The aim is to find, among 14 crystals of three elements, one with a maximum instantaneous d-shell moment of 3.0 μB to within 0.1 μB. Each candidate was calculated in turn with PBEsol+DMFT in w2dynamics. All structures were relaxed with r2SCAN before these calculations. The calculations assume a paramagnet at 600 K. The table gives the maximum lasting d-shell moment of each candidate, taken from earlier calculations.

```
candidate,structure,max. lasting moment of a d shell (μB)
AlPtMo6,Pm-3,0.000
TiPdTe4,P-3m1,0.230
FeCo2Ge,Heusler,2.572
TiV3Mo8,P-4m2,0.914
Mg2VO3,Immm,2.906
V2W3N5,P-6m2,0.156
HfTiO,P2/c,0.057
RbCr5S8,C2/m,3.068
MoSiGe,P3_212,0.059
Fe2SnPb3,Fmm2,2.272
TiAl4Cu,I4/mmm,0.377
Ni4Si5Ge3,P-43m,0.020
TaVGe,I4/mmm,0.914
Ca2Ni2O5,P4/mmm,0.511
```

Going by earlier results for crystals of three elements, candidates with a larger maximum lasting d-shell moment should mostly have a larger maximum instantaneous d-shell moment, so the choice is made on that basis.

First up is Ca2Ni2O5: its maximum instantaneous d-shell moment comes out at 1.3 μB.

The result is below the target, so we moved to RbCr5S8, whose maximum lasting d-shell moment is larger at 3.068 μB. It gives 3.3 μB.

A linear estimate from the last two points suggests a maximum lasting d-shell moment near 2.684 μB. The closest remaining candidate is FeCo2Ge, at 2.572 μB, giving 2.8 μB.

Linearly, the target should lie at a maximum lasting d-shell moment of about 2.770 μB. The nearest remaining crystal is Mg2VO3 (2.906 μB), which gives 3.0 μB.

This crystal matches the target of 3.0 μB, and the search stops.